# Finding a crystal with a chosen formation energy among crystals that contain zinc

To find which of 10 crystals that contain zinc has a formation energy of −0.4542 eV/atom within 0.0500 eV/atom, I calculated the formation energy for one candidate at a time with PBEsol in SIESTA 5.4.2.

For each candidate the mean atomic mass is already available:

```
candidate     structure  mean atomic mass (u)
ZnCdHg3Te4Se         Cm                   137
Mg3ZnO4           Pm-3m                    25
Zn3Cd3SeS5         Pmm2                    64
Zn2SnO4           I-42d                    45
Hf2ZnPd          P4/mmm                   132
Ca2MgZnPd          Imm2                    55
ZnPbS2             P3m1                    84
ZnCo4Ge3             R3                    65
KLiZnS2           I-4m2                    35
MgZnSe2          P4/mmm                    62
```

A rule of thumb from earlier work on crystals that contain zinc: where the mean atomic mass is higher, the formation energy is mostly higher. This guides the choice here. First up is MgZnSe2, with a formation energy of −0.8567 eV/atom. The result is below the target, so I moved to a crystal with a higher mean atomic mass, namely ZnPbS2 (84 u). That gives −0.5176 eV/atom. That is too low, so the next candidate should have a higher mean atomic mass: Hf2ZnPd, with 132 u. It gives −0.4218 eV/atom. So this crystal is the one, found after three runs.